## A search among crystals that contain iridium for a given density of states near the Fermi level: progress report

Using revPBE in GPAW 26.7.0, we calculate the density of states near the Fermi level of 11 crystals that contain iridium one at a time until we find one at 1.353 states/eV per atom, within 0.040 states/eV per atom. Before these calculations, the structures had already been relaxed with PBEsol. For each candidate we already know the mean atomic mass, as shown below.

| candidate | structure | mean atomic mass (u) |
|---|---|---|
| CuIr2 | I4/mcm | 149 |
| IrRuGePb | P4mm | 143 |
| Pd3Pt2IrSi3 | Pm | 110 |
| NiCu2Ir2Ru3 | C222 | 109 |
| TiIrO4 | Cmmm | 51 |
| BaSrIr2O6 | P4/mmm | 71 |
| TaIrRuGe | P4mm | 137 |
| IrRuSiGe | P4mm | 99 |
| Ni2PdIrSi4 | Pm | 66 |
| IrO2 | rutile | 75 |
| IrRu | WC type | 147 |

Earlier results for crystals that contain iridium show that those with a higher mean atomic mass mostly have a higher density of states near the Fermi level. We use this to guide the choice of candidates. For the first candidate, Ni2PdIrSi4, the result is 0.278 states/eV per atom. Too low. We therefore moved to a higher mean atomic mass and took IrRu, with 147 u. It yields 0.876 states/eV per atom. The target lies higher, so we went to a crystal with a higher mean atomic mass: CuIr2, at 149 u, which gives 1.363 states/eV per atom. This is within the tolerance, so this crystal is the one sought.